Searching crystals that contain molybdenum for a chosen density

Which of 11 crystals that contain molybdenum has a density of 5.7 g/cm³, within 0.2 g/cm³? The density is calculated with optB88-vdW in CP2K, one candidate at a time. For every candidate, the mean atomic mass is already known:

| candidate | mean atomic mass (u) |
|---|---|
| WMoS4 (Pmma) | 68.01 |
| WMoSeS3 (P3m1) | 75.82 |
| WMoSi3Ge (Pm) | 72.78 |
| ZrMoS4 (Cm) | 52.57 |
| Mo4TeSe4S3 (P3m1) | 76.96 |
| Ti2Mo2Si5Ge3 (Amm2) | 53.83 |
| Ti3Mo2 (R-3m) | 67.10 |
| Ta3Mo2 (R-3m) | 146.95 |
| AgMo (Cmmm) | 101.91 |
| TaMoCN (R3m) | 75.73 |
| TaMoTe2Se2 (P3m1) | 115.01 |

The choice of candidates draws on a trend seen in crystals that contain molybdenum. There, a higher mean atomic mass mostly goes with a higher density.

We start with TaMoCN. The calculation gives 11.5 g/cm³. That is too high, so the next candidate should have a lower mean atomic mass. The choice is ZrMoS4, whose mean atomic mass is 52.57 u. It gives 4.3 g/cm³. By a linear estimate, the target sits at a mean atomic mass of about 57.07 u. The best match left is Ti2Mo2Si5Ge3, whose mean atomic mass is 53.83 u. The calculation gives 6.0 g/cm³. The search ends here without a match. Judging by the results so far and the rule that guided the search, the wanted crystal should have a mean atomic mass between 52.57 u and 53.83 u. None of the untried candidates falls in that range. The closest result came from Ti2Mo2Si5Ge3, with 6.0 g/cm³.